To identify which of 10 crystals that contain silicon has a mean nearest-neighbour distance of 1.760 Å within 0.030 Å, we calculate the candidates one at a time with PET-OMAD-S in UPET. The table collects the mean atomic mass of the candidates, which we know before starting.

| candidate | structure | mean atomic mass (u) |
|---|---|---|
| Si3SnC4 | P3m1 | 31.38 |
| Si3Ge7C2 | Cm | 51.39 |
| TiPtSiGe | P2_1 | 85.92 |
| Ru4Si3C | R3 | 62.57 |
| Si2Ge3Sn | Cmc2_1 | 65.46 |
| HfSi3O8 | P2/m | 32.56 |
| ZrSi5Ge6 | Pmm2 | 55.62 |
| SiPbAs2 | I-42d | 96.28 |
| YNbSi4 | Amm2 | 49.03 |
| ZrSiO4 | P-3m1 | 30.55 |

In earlier results for crystals that contain silicon, the mean nearest-neighbour distance is mostly larger where the mean atomic mass is higher. This guides which candidate we examine next.

Starting with Si3SnC4, we find a mean nearest-neighbour distance of 1.911 Å.

Being above the target, this points to a crystal with a lower mean atomic mass, and ZrSiO4, at 30.55 u, yields 1.747 Å.

This crystal is the one sought, and the search ends.